InTe (P6_3/mmc): choice of biaxial strain in the (0001) plane for a target band gap

The target is a band gap of 0.31 eV for InTe (P6_3/mmc), with a tolerance of 0.01 eV. The setting varied is biaxial strain in the (0001) plane. Each run is a PBEsol+D3 calculation in GPAW 26.7.0. All calculations start from structures that had been relaxed with PBE+D3(BJ). Calculations can be run at -3.6, -2.4, -1.2 and 0 % and at no other settings.

The first run, at 0 %, gives 0.18 eV. An extreme setting was tried first. The value it gave was too low. Only one direction is left open. With −2.4 %, the value is 0.31 eV. This lies close enough to the target of 0.31 eV. The search stops after two runs.